### Search for a prescribed band gap among crystals of space group Pmm2 that contain phosphorus

Among 10 crystals of space group Pmm2 that contain phosphorus, we seek one with a band gap of 0.248 eV ± 0.050 eV, computing candidates in turn with PBEsol using GPAW.

Known values of mean atomic mass for all candidates are given below.

| candidate | mean atomic mass (u) |
|---|---|
| TaNb3As2P2 | 84 |
| Na2PC2N | 19 |
| Sr3SbP | 83 |
| Cu3BiP | 86 |
| ScAlAsP | 44 |
| Cd3BiP | 115 |
| Al3Ga3As2P4 | 47 |
| Ta2WMoP4 | 96 |
| GaInAsP | 73 |
| Nb2AsP | 73 |

Earlier results for crystals of space group Pmm2 that contain phosphorus show that a higher mean atomic mass mostly goes with a smaller band gap, which guides the choice.

Ta2WMoP4 is tried first, with a band gap of 0.000 eV.

Too low. A lower mean atomic mass is needed, so Cu3BiP (mean atomic mass 86 u) is calculated, giving 0.000 eV.

This is too low, so a crystal with a lower mean atomic mass follows: GaInAsP (73 u), giving 0.268 eV.

The search stops here: this is the crystal sought.